### Finding the biaxial strain in the (001) plane that gives NiSbSe4 (P2/m) the wanted density

This search concerns NiSbSe4 (P2/m). We want the biaxial strain in the (001) plane at which its density is 6.56 g/cm³, within 0.01 g/cm³. All runs use PBEsol in VASP. The available settings are 0, +0.75, +1.5 and +2.25 %. No other values can be used.

The first run is at 0 %. It gives 6.62 g/cm³. So far the result is too high. We use a known fact here: stretching a crystal usually lowers its density. This points to +0.75 %, which gives 6.57 g/cm³. We are close enough to 6.56 g/cm³ now, so we stop. In total we made two runs.